### Which of the crystals that contain nickel has the wanted Young's modulus

Among 12 crystals that contain nickel, we search for a Young's modulus of 177 GPa, with a tolerance of 2 GPa. The Young's modulus is calculated for one candidate after another, with EAM in LAMMPS. Below is the volume per atom of each candidate. These numbers are from earlier calculations.

```
candidate,structure,volume per atom (Å³)
Fe2Co2NiPt,P4/mmm,11.53
Co3Ni2Pd2,R3m,12.37
Fe2Ni4PdPt,Amm2,11.91
Fe6Co6NiPt,P4mm,11.45
Fe2Ni5Pd,I4/mmm,11.70
Ni3Pd,Pmmm,12.04
Co10NiCu,P3m1,11.17
FeNi9Pt2,Cmmm,11.23
Fe4Ni3,R-3m,11.34
CoNi2Pt,R-3m,11.88
Co4NiCu2Pt,P2/m,11.55
Ta8Co3Ni,P422,15.66
```

The choice was guided by earlier results for crystals that contain nickel. In that group, those with a larger volume per atom mostly have a lower Young's modulus.

First we calculate Fe6Co6NiPt. It gives 181 GPa.

This is too high. So we pick a crystal with a larger volume per atom: Fe2Ni5Pd, with 11.70 Å³. It gives 162 GPa.

This is too low. So we pick a crystal with a smaller volume per atom: Fe2Co2NiPt, with 11.53 Å³. It gives 178 GPa.

The value is close enough to 177 GPa. This crystal is the answer.